The question is at which biaxial strain in the (0001) plane the density of Nb2C (CdI2 type) reaches 7.553 g/cm³, within 0.010 g/cm³. I answer it with MACE-MPA-0 calculations in MACE 0.3.16. The set of settings I can compute is fixed to 0, +0.8, +1.6 and +2.4 %, and no other setting can be checked.

I start at 0 %. The result is 7.787 g/cm³. The result so far is too high. Since stretching a crystal usually lowers its density, I move to +1.6 %, which gives 7.637 g/cm³. Drawing a straight line through the last two runs puts the target at roughly +2.50 %. I take +2.4 %, the nearest available, and get 7.559 g/cm³. This is within the tolerance, so I stop here.